Which of 9 films that contain selenium has an ionisation energy of 4.59 eV, within 0.04 eV? We calculated the ionisation energy with PBE in CP2K, one candidate at a time. The candidates and their mean nearest-neighbour distance, taken from earlier calculations, are given below.

| candidate | crystal structure | film | mean nearest-neighbour distance (Å) |
|---|---|---|---|
| PbSe(001) | rock salt | 9.3 Å | 3.024 |
| ZrSe2(100) | Pca2_1 | 10.0 Å | 2.600 |
| AlAgSeS(010) | Cc | 8.2 Å | 2.373 |
| K3Ca3Se2C3O7F3(11-20) | – | 8 Å, Se at the surface | 1.824 |
| Cd2TeSe(11-20) | P3m1 | 6.8 Å | 2.697 |
| Ga2Se3(010) | Cc | 6.0 Å | 2.385 |
| SrAgSeF(100) | P4/nmm | 4.2 Å | 2.548 |
| PtTeSe(11-20) | P3m1 | 3.9 Å | 2.543 |
| Ca3Se2S(11-20) | P-6m2 | 10.2 Å | 2.827 |

The choice of candidates followed a trend from earlier results for films that contain selenium. In these, the ionisation energy mostly falls as the mean nearest-neighbour distance rises. K3Ca3Se2C3O7F3(11-20) was calculated first. It gives 4.76 eV. To lower the result, we chose AlAgSeS(010), whose mean nearest-neighbour distance is larger (2.373 Å). This gives 5.77 eV. The result for AlAgSeS(010) moved away from the target, against the rule of thumb. The mean nearest-neighbour distance is not all that counts. To lower the result, we chose PbSe(001), whose mean nearest-neighbour distance is larger (3.024 Å). This gives 4.59 eV. This is the crystal that was sought.